### Search among indium-doped crystals that contain sulfur for a given change in volume per atom

Target: a change in volume per atom of -1.05 %, within 0.10 %, among 11 indium-doped crystals that contain sulfur. Candidates are run one by one with r2SCAN+rVV10 in the unnamed plane-wave code.

Earlier calculations give the following distance to the site's neighbours for the candidates.

| candidate | crystal structure | defect | mean distance to neighbours (Å) |
|---|---|---|---|
| GeSeS | P-3m1 | In-doped, cell of 24 atoms | 2.571 |
| Cu2ZnSnS4 | Pmn2_1 | In-doped, cell of 32 atoms | 2.463 |
| GaCuHg2S4 | I-4 | In-doped, cell of 32 atoms | 2.514 |
| Pb6Te2Se3S | P3m1 | In-doped, cell of 36 atoms | 2.988 |
| Pb3TeSeS | P3m1 | In-doped, cell of 24 atoms | 2.968 |
| Cu2SiS3 | Cc | In-doped, cell of 36 atoms | 2.450 |
| Hf2SnSe3S3 | P3m1 | In-doped, cell of 36 atoms | 2.620 |
| CdSn5S6 | Pm | In-doped, cell of 24 atoms | 2.676 |
| CuSbS2 | Pnma | In-doped, cell of 32 atoms | 2.526 |
| Zn2Cd2SeS3 | R3m | In-doped, cell of 32 atoms | 2.550 |
| PdS | P4_2/m | In-doped, cell of 32 atoms | 2.568 |

The choice is guided by earlier results for indium-doped crystals that contain sulfur: where the distance to the site's neighbours is larger, the change in volume per atom is mostly smaller.

The search starts with In-doped GaCuHg2S4, which gives 1.00 %. Too high, so next is In-doped CdSn5S6, with its larger distance to the site's neighbours (2.676 Å). It comes out at -1.51 %. A straight line through the last two results puts the target at a distance to the site's neighbours of about 2.646 Å. Of those left, In-doped Hf2SnSe3S3 comes nearest (2.620 Å) and gives -1.00 %. This is the crystal that was sought, and the search ends.